The aim of this search is to find which of 15 films that contain scandium has an ionisation energy of 3.475 eV, within 0.100 eV. The ionisation energy is calculated for one candidate at a time with PBE in CP2K. Structural relaxation had been carried out in advance with PBEsol, and the resulting geometries were used as given.

The candidates and their band gaps, as known from earlier calculations, are summarised below.

| candidate | crystal structure | film | band gap (eV) |
|---|---|---|---|
| Sc5InN6(100) | C2/m | 14.3 Å | 0.161 |
| ScAlTeC(11-20) | R3m | 15.2 Å | 0.491 |
| Sc3Al2N5(100) | C2/m | 13.2 Å | 0.931 |
| Sc2CO(11-20) | P-6m2 | 3.8 Å | 0.265 |
| ScInO3(001) | C2/m | 6.6 Å | 2.721 |
| ScTaO4(100) | Cmmm | 6.7 Å | 1.391 |
| Sc3In2N5(110) | I4/mmm | 9.1 Å | 1.129 |
| YSc4GaN6(110) | – | 9 Å, Ga at the surface | 0.375 |
| ScAlN2(11-20) | – | 8 Å, Al at the surface | 0.704 |
| ScGe2SbTe5(010) | Cm | 8.9 Å | 0.252 |
| ScBS3(100) | I-4m2 | 6.8 Å | 0.220 |
| Sc2TaNbO8(001) | Immm | 10.3 Å | 2.130 |
| YSc4N5(110) | I4/m | 15.3 Å | 0.290 |
| YSc2InN4(100) | I-4m2 | 11.6 Å | 1.015 |
| ScGa2InO6(10-10) | P-3m1 | 11.5 Å | 1.880 |

For films that contain scandium, a larger band gap has mostly been accompanied by a higher ionisation energy in earlier results. This relation is used to direct the search. The first candidate is YSc4N5(110), whose ionisation energy comes out as 3.858 eV. The result lies above the target. Accordingly, Sc5InN6(100) was selected, whose band gap of 0.161 eV is smaller. Its calculation yielded 3.451 eV. This crystal is therefore the one sought, and the search is concluded after two runs.